Calculations at the r2SCAN level in GPAW 26.7.0 are used here to find at which pressure the band gap of KBrO3 (R3m) equals 3.95 eV, within 0.03 eV. For now, the runs are limited to the settings 0, 1.5, 3 and 4.5 GPa.

At 3 GPa, the first result is 3.54 eV. The result lies below the target. To find out which way to move, a second run is made at 1.5 GPa, giving 3.71 eV. The linear estimate through the last two points is about −0.6 GPa. At 0 GPa, the nearest setting available, the result is 3.94 eV. With this result inside the tolerance, no further runs are needed.

Below, the runs described in this report are given in the order in which they were performed.

```
pressure (GPa),band gap (eV)
3,3.54
1.5,3.71
0,3.94
```